### Finding the pressure that gives YTaO4 (P-4m2) a chosen lattice parameter c

At which pressure does the lattice parameter c of YTaO4 (P-4m2) reach 5.381 Å, to within 0.006 Å? We answer this with r2SCAN calculations in VASP. We can run the calculations at 0, 2.5, 5, 7.5 and 10 GPa, and at no other settings.

Starting at 2.5 GPa, we get 5.349 Å. The value so far is too low. Since pressure usually shortens the lattice parameters, the next run uses 0 GPa, which gives 5.384 Å.

That meets the target: at 0 GPa, the result is 5.384 Å, after two runs in all. Between the runs, exactly 5.381 Å is reached at about 0.21 GPa, by interpolation.